## BaZrO3 (cubic perovskite): volume per atom against biaxial strain in the (001) plane

This search varies the biaxial strain in the (001) plane for BaZrO3 (cubic perovskite). The target is a volume per atom of 14.742 Å³, give or take 0.070 Å³. The calculations use rigid-ion Morse in LAMMPS. The runs are limited to -3, -1.5, 0, +1.5 and +3 %.

First run: at −1.5 %, the value is 14.438 Å³.
So far the result is too low. Since stretching a crystal usually gives it more volume, the next run uses +1.5 %. The result is 15.129 Å³.
A straight line through the two latest points suggests −0.2 %. Running at 0 %, as close as the settings allow, gives 14.778 Å³.
This falls within the tolerance of the target value, 14.742 Å³. The search ends after three runs.

All runs described above are listed here in order.

```
strain (%)  volume per atom (Å³)
−1.5                      14.438
1.5                       15.129
0                         14.778
```